Calculations with MACE-MPA-0 in MACE were made one candidate at a time to find which of 9 crystals that contain silicon had a mean nearest-neighbour distance of 2.05 Å, with a tolerance of 0.03 Å. Before the search, the mean atomic mass of every candidate was available. These values are listed in the table that follows.

```
candidate     structure  mean atomic mass (u)
Hf2SiGeO8          Cmmm                    49
MgAg2SiS4          Aem2                    50
Si4Sn              C2/m                    46
K2Si2O5          I4_1/a                    24
Ti2PdPtSi4           Pm                    64
Ti2Ni2SiGe       P2_1/m                    52
Nb2Mo2Si5Ge3       Amm2                    61
MoSi2              Fddd                    51
MoSi2            P6_222                    51
```

In choosing among the candidates, use was made of earlier results for crystals that contain silicon: those with a higher mean atomic mass had mostly shown a larger mean nearest-neighbour distance.

A first calculation, for MoSi2 (P6_222), gave a mean nearest-neighbour distance of 2.54 Å. As the value was above the target, K2Si2O5 was calculated next, having a lower mean atomic mass, 24 u. It gave 1.84 Å. This was too low, so a crystal with a higher mean atomic mass was taken next: Si4Sn, whose mean atomic mass was 46 u. It gave 2.42 Å. After three runs, the search was brought to a close with no crystal found. The results gathered up to that point, read according to the guiding rule, placed the mean atomic mass of the sought crystal between 24 u and 46 u. No remaining candidate had a value in that interval, and the closest result had been 1.84 Å for K2Si2O5.